### Crystals of space group R-3m: crystal with a given maximum zone-centre phonon frequency without LO shift

Task: among 11 crystals of space group R-3m, find one with a maximum zone-centre phonon frequency without LO shift of 248 cm⁻¹ (tolerance 20 cm⁻¹). Method: r2SCAN+rVV10, in VASP, one candidate per run.

Mean nearest-neighbour distance of the candidates, from earlier calculations:

| candidate | mean nearest-neighbour distance (Å) |
|---|---|
| BS | 1.82 |
| NiBr2 | 2.54 |
| GaS | 2.33 |
| ScInN2 | 2.27 |
| As | 2.52 |
| HfIN | 2.43 |
| HfBrN | 2.37 |
| Bi2Se3 | 2.90 |
| AlS | 2.31 |
| InS | 2.52 |
| Sb2Te3 | 3.04 |

The choice is guided by earlier results for crystals of space group R-3m, in which those with a larger mean nearest-neighbour distance mostly have a lower maximum zone-centre phonon frequency without LO shift. Run 1, Bi2Se3: 183 cm⁻¹. Below the target, so the choice moves to a smaller mean nearest-neighbour distance. NiBr2 (2.54 Å) gives 223 cm⁻¹. A straight line through the last two results puts the target at a mean nearest-neighbour distance of about 2.31 Å. Nearest among those left: AlS (2.31 Å), which gives 502 cm⁻¹. Above the target, so the choice moves to a larger mean nearest-neighbour distance. As (2.52 Å) gives 261 cm⁻¹. This crystal is the one sought, and the search ends.